### Selection of a crystal with a given density from a set of crystals of three elements

A density of 4.40 g/cm³, within 0.30 g/cm³, is sought among 14 crystals of three elements. For this purpose, the candidates are calculated individually with VASP at the PBE level.

The table below summarizes the mean atomic mass of each candidate, which does not need to be calculated.

| candidate | structure | mean atomic mass (u) |
|---|---|---|
| HgPbH4 | F-43m | 68.6 |
| CuGe2F4 | P-4m2 | 40.7 |
| LuGaAs2 | P4/mmm | 98.6 |
| Zn2CdS3 | P3m1 | 56.6 |
| Ta3BeAl | Pm-3m | 115.8 |
| RbNaP3 | R-3m | 40.3 |
| YAl2N3 | Cmmm | 30.8 |
| KNb2W2 | P4mm | 118.5 |
| TaPbO4 | P2 | 75.4 |
| Os3ReC | Pm-3m | 153.8 |
| HfAl3N4 | I4/mmm | 39.4 |
| ZnGeP2 | I-42d | 50.0 |
| Na2Sr2Te3 | P6/mmm | 86.3 |
| SiBF | P4/nmm | 19.3 |

Among crystals of three elements, earlier results indicate that the density is mostly higher where the mean atomic mass is higher. This trend was used in selecting candidates.

For TaPbO4, the first candidate, the density is calculated to be 8.90 g/cm³. With the result above the target, YAl2N3 is selected next for its lower mean atomic mass of 30.8 u. This yields 4.18 g/cm³. This crystal is thus the one sought, and no further candidates were calculated. In total, two runs were made.